### Selection of a crystal with a required density from crystals that contain oxygen

Which of 14 crystals that contain oxygen has a density of 2.4 g/cm³, to within 0.2 g/cm³? Candidates are calculated one after another with PBE in the unnamed plane-wave code. The following table lists the candidates together with their mean atomic mass, which is already known.

| candidate | structure | mean atomic mass (u) |
|---|---|---|
| Sn3PbO4 | P4mm | 78 |
| KTaO3 | cubic perovskite | 54 |
| SiO2 | I4/mmm | 20 |
| CaYb2O3 | P-3m1 | 72 |
| CuO | wurtzite | 40 |
| NaNb2O5 | P6/mmm | 36 |
| Ge3SnO8 | Cmmm | 39 |
| La2NbO5 | I-4m2 | 56 |
| La3O2 | Pm-3m | 90 |
| La2O3 | P4/mmm | 65 |
| SiO2 | P6_222 | 20 |
| SnO3 | Pmmm | 42 |
| BiO5 | P4/mmm | 48 |
| Be3Cd2O3 | P-6m2 | 37 |

Previous results for crystals that contain oxygen suggest that the density is mostly higher when the mean atomic mass is higher, and the candidates are chosen accordingly. The initial calculation, for La2NbO5, returns 6.6 g/cm³. Too high, so SiO2 (P6_222) is tried next, with a lower mean atomic mass of 20 u. Its result is 2.4 g/cm³. The deviation from the target is within the tolerance, which identifies this crystal as the one sought.